The task here is to find the pressure at which Si3SnC4 (P-43m) has a density of 4.683 g/cm³, allowing 0.010 g/cm³ either way. The calculations use PBEsol in VASP. I can only run the calculation at the following settings: 0, 4, 8 and 12 GPa.

My first run is at 0 GPa. The result is 4.505 g/cm³. My result is too low at this point. Since pressure raises the density, the next setting should be 4 GPa. It gives 4.594 g/cm³. If I draw a straight line through the last two results, it meets the target near 8.0 GPa. I run the closest available setting, 8 GPa, and obtain 4.678 g/cm³. This result lies within the tolerance of the target value, so no further run is needed.